This section finds, by rigid-ion Morse calculations in LAMMPS, the share of Ti replaced by Zr at which the lattice parameter a of SrTiO3 (cubic perovskite) comes within 0.010 Å of 4.104 Å. Calculations are available only at 0, 25, 50, 75 and 100 %.

An initial calculation at 50 % gives 4.043 Å.

This is too low. The direction of the dependence is not yet known, so a second run is made at 25 %. It gives 3.982 Å.

A straight line through the last two results puts the target near 75 %. At 75 %, the nearest setting available, the value is 4.104 Å.

This meets the target within the tolerance. No further runs were made.

The table below gives every run in chronological order.

```
share replaced (%)  a (Å)
50                  4.043
25                  3.982
75                  4.104
```